The search here runs through 12 crystals of space group Imm2, looking for a maximum zone-centre phonon frequency without LO shift of 356.2 cm⁻¹ within 6.0 cm⁻¹. Each candidate is calculated in turn with PET-MAD-S 1.6+D3(BJ), using UPET. For every candidate, the bulk modulus is known from previous calculations:

```
candidate,bulk modulus (GPa)
Ga2InSb3,47.5
Al5SbAs3P,67.9
Al3SbAsP,66.1
Al4GaAs5,69.5
Mo2TeSe3,41.2
Al2Ga3Sb3As2,57.5
Mg4HgTe5,37.3
Ga3SbAsP,64.6
In3SbAsP,55.6
Be2HgTe2Se,55.9
MgZn4Se4S,62.9
Mg2HgTe2Se,40.9
```

Guided by earlier results for crystals of space group Imm2, the search relies on the finding that those with a higher bulk modulus mostly show a higher maximum zone-centre phonon frequency without LO shift.

First up is Mg4HgTe5, with a result of 282.6 cm⁻¹. To bring the value up, a crystal with a higher bulk modulus is chosen: In3SbAsP, at 55.6 GPa. It gives 292.5 cm⁻¹. Below the target, then. Next in line is Al3SbAsP, chosen for its higher bulk modulus of 66.1 GPa, and it gives 407.5 cm⁻¹. By a linear estimate from the last two results, the target lies near a bulk modulus of 61.4 GPa. The closest remaining candidate is MgZn4Se4S, at 62.9 GPa, which yields 370.7 cm⁻¹. Since the value is above the target, Al2Ga3Sb3As2 follows, its bulk modulus of 57.5 GPa being lower. It returns 358.3 cm⁻¹. This is the crystal the search was looking for, found after five runs.